**Biaxial strain in the (0001) plane as a control on the maximum zone-centre phonon frequency without LO shift of Al2PN (R3m)**

We ask at which biaxial strain in the (0001) plane the maximum zone-centre phonon frequency without LO shift of Al2PN (R3m) reaches 642.5 cm⁻¹, within 0.7 cm⁻¹, and answer with PET-OMat-S+D3(BJ) calculations in UPET. Runs are available at -2, -1, 0, +1 and +2 % and at no other setting.

We start at 0 % and obtain 650.4 cm⁻¹. This is too high, and one run does not show which way to go, so we try -1 % next. It gives 655.5 cm⁻¹. A straight line through the two latest points meets the target near +1.5 %. At +2 %, the closest available setting, we obtain 642.8 cm⁻¹. The result lies within the tolerance, which ends the search after three runs.